**Finding a target transverse speed of sound among crystals that contain potassium**

Out of 13 crystals that contain potassium, we want one whose transverse speed of sound comes to 2.65 km/s, with a tolerance of 0.10 km/s. The transverse speed of sound is computed with PBEsol in GPAW 26.7.0, one candidate after another.

For each candidate, the volume per atom is known from previous calculations:

```
candidate,structure,volume per atom (Å³)
CsKCdSe2,P-4m2,34.181
KAgCl2,P-3m1,24.435
KNaTe,P4/nmm,34.056
KNaTaNbO6,Pmmm,12.463
K2SrC2O6,R-3m,14.771
KLiS,P6_3/mmc,22.243
K4HgAs2,R-3m,36.986
K2TaNbO6,Fm-3m,12.668
K2GaInSe4,I-42m,26.572
KH,rock salt,21.631
CsKSe,half-Heusler,42.754
KLiHgTe2,I-4m2,30.028
RbK3Na4Te4,P-43m,38.938
```

We can use a trend from earlier results here. For crystals that contain potassium, those with a larger volume per atom mostly have a lower transverse speed of sound. Our first candidate, K2GaInSe4, gives a transverse speed of sound of 1.80 km/s. Since the result is too low, the next candidate should have a smaller volume per atom. We take KH (21.631 Å³) and get 2.73 km/s. With this result, the crystal we were after has been found.